Using LDA+U in Quantum ESPRESSO, we calculate the band gap of 10 crystals of three elements one after another until one reaches 2.921 eV within 0.100 eV.

The table below lists the mean atomic mass of each candidate, which is known beforehand.

| candidate | mean atomic mass (u) |
|---|---|
| MgZn3O4 (Pm) | 36 |
| Mg5CdO6 (P-6m2) | 27 |
| Zn2SiO4 (spinel) | 32 |
| MgAl2O4 (spinel) | 20 |
| AlCuTe2 (P3m1) | 86 |
| Zn4SeS3 (P3m1) | 55 |
| CaTiO3 (cubic perovskite) | 27 |
| MgZnO2 (R-3m) | 30 |
| Mg5ZnO6 (P-6m2) | 24 |
| Mg5HgO6 (P-6m2) | 35 |

In earlier results for crystals of three elements, the band gap is mostly smaller where the mean atomic mass is higher. This guides which candidate we examine next.

For MgZn3O4, the first candidate, we obtain a band gap of 1.807 eV. Since the result is too low, the next candidate has a lower mean atomic mass. For Mg5ZnO6 (24 u), we obtain 2.964 eV. This crystal therefore matches the target of 2.921 eV, and the search stops after two runs.